## Finding the strain along [110] under uniaxial stress that gives SrTiO3 (cubic perovskite) a target volume per atom

We determine, through calculations with PET-MAD-S 1.6 in UPET, the strain along [110] under uniaxial stress at which the volume per atom of SrTiO3 (cubic perovskite) equals 11.980 Å³ within 0.010 Å³. Only the settings -2, -1, 0, +1 and +2 % were available for the calculations, and any answer must be drawn from them.

The search opens with a run at 0 %, which gives 11.918 Å³. The value so far was too low. Because stretching a crystal usually gives it more volume, the next run used +1 %, which gave 11.983 Å³. The value is therefore acceptable, and the search concludes after two runs in total. An interpolation between the runs places an exact value of 11.980 Å³ at roughly +0.95 %.